The aim is a lattice parameter a of 6.263 Å, within 0.050 Å, among 11 crystals of space group P31m that contain sulfur. Each candidate gets its own PET-OMat-S calculation in UPET.

Below, each candidate with its mean atomic mass, which is known beforehand.

\begin{tabular}{lr}
\hline
candidate & mean atomic mass (u) \\
\hline
Zn5CdS6 & 53 \\
Zn6SeS5 & 53 \\
Zn6Te3SeS2 & 77 \\
Hg3SeS2 & 124 \\
Zn3Si2GeC3S3 & 38 \\
ZnHg8Te6S3 & 141 \\
ZnCd5SeS5 & 72 \\
Cd6Te2SeS3 & 92 \\
Cd3SeS2 & 80 \\
AlGa2Ag3S6 & 57 \\
MgCd5SeS5 & 69 \\
\hline
\end{tabular}

Among crystals of space group P31m that contain sulfur, a higher mean atomic mass has mostly gone with a larger lattice parameter a in earlier results, so the choice is made with that in mind.

First candidate: ZnHg8Te6S3, with a lattice parameter a of 7.830 Å.

Above target, so the next pick is AlGa2Ag3S6, whose mean atomic mass, 57 u, is lower. Result: 6.239 Å.

Close enough to 6.263 Å. This crystal is the one, found after two runs.